**Adjusting the biaxial strain in the (001) plane to give Pt2SiGe (Pmc2_1) a chosen volume per atom**

The aim is a volume per atom of 16.12 Å³ for Pt2SiGe (Pmc2_1), within 0.03 Å³, by changing the biaxial strain in the (001) plane. Each setting was calculated with MACE-MPA-0, using MACE 0.3.16. One thing to be aware of is that the setting cannot be varied freely. Runs are possible at -2, -1, 0, +1 and +2 % and at no other values.

At 0 %, the starting point, the result is 15.96 Å³.

The current result is too low, and stretching a crystal usually gives it more volume. Putting those two together, the next setting to try was +1 %. It gave 16.12 Å³. This result is within the tolerance, which ends the search.